## Finding the biaxial strain in the (001) plane that gives RbBr (rock salt) a chosen effective hole mass

What biaxial strain in the (001) plane brings the effective hole mass of RbBr (rock salt) to 1.413 mₑ? We accept anything within 0.007 mₑ and find it with r2SCAN calculations in Quantum ESPRESSO. We took the structures as relaxed with PBEsol and did not relax them again. Keep in mind that runs are possible only at -1, 0, +1 and +2 %, and at no other setting.

The first run is at +1 %, and it gives 1.452 mₑ. The result is too high, and we need a second point to know which way to move. At −1 % we get 1.374 mₑ. A straight line through the two most recent points crosses the target at about 0.0 %. Running at the nearest setting, 0 %, gives 1.413 mₑ. That is within the tolerance, and the search stops after three runs.